We seek the share of Al replaced by Ga at which Al2O3 (R-3) has a band gap of 6.0 eV, within 0.2 eV. The answer comes from GLLB-SC calculations in GPAW. These calculations start from structures relaxed beforehand with PBE. Only the settings 0, 25, 50, 75 and 100 % are available for runs.

A first run at 100 % gives 4.5 eV. The search started from an extreme setting. That run gave a value that was too low. All remaining settings therefore lie on one side. The next choice was 50 %, which gave 6.0 eV. This meets the target of 6.0 eV within the tolerance. The search ends after two runs.